**Search over biaxial strain in the (001) plane for a given mean nearest-neighbour distance in GaSb (zinc blende)**

r2SCAN+D4 calculations in VASP are used to find at which biaxial strain in the (001) plane the mean nearest-neighbour distance of GaSb (zinc blende) equals 2.6342 Å, within 0.0020 Å. The accessible settings are limited to -2, -1, 0, +1 and +2 %, and no intermediate values can be run.

The first run, at +2 %, gives 2.6646 Å. At this stage the value is too high. Given that stretching a crystal usually moves its atoms apart, +1 % is the setting to try next, and it gives 2.6546 Å. Using a straight line through the last two runs, the estimate is about −1.0 %. The nearest setting, −1 %, yields 2.6352 Å. This meets the target of 2.6342 Å within the tolerance, and no further runs are needed after three runs.